**Selecting from crystals of space group I4/mmm by Fermi velocity**

The task is to find, among 14 crystals of space group I4/mmm, a crystal whose Fermi velocity is 5.1 ×10⁵ m/s to within 0.4 ×10⁵ m/s. Candidates are computed one by one with WC in Quantum ESPRESSO. Note for reference: the atomic positions and cells were relaxed with PBEsol before these calculations were run.

As a guide, the following table lists the mean atomic mass of each candidate, which is known beforehand.

| candidate | mean atomic mass (u) |
|---|---|
| Ni | 58.7 |
| GaIn2 | 99.8 |
| Al2Ni | 37.6 |
| Li2Sc | 19.6 |
| ScCu2 | 57.3 |
| CoAg2 | 91.6 |
| ScAu2 | 146.3 |
| Au | 197.0 |
| AgBi2 | 175.3 |
| CoCu2 | 62.0 |
| Sn | 118.7 |
| Cu | 63.5 |
| ScAg2 | 86.9 |
| In2Ag | 112.5 |

We choose with a rule drawn from earlier results for crystals of space group I4/mmm: a higher mean atomic mass mostly means a higher Fermi velocity.

We calculate Li2Sc first and obtain 2.6 ×10⁵ m/s.

To bring the value up, we pick ScCu2, whose mean atomic mass of 57.3 u is higher. This yields 5.0 ×10⁵ m/s.

The search is therefore over: this crystal meets the requirement.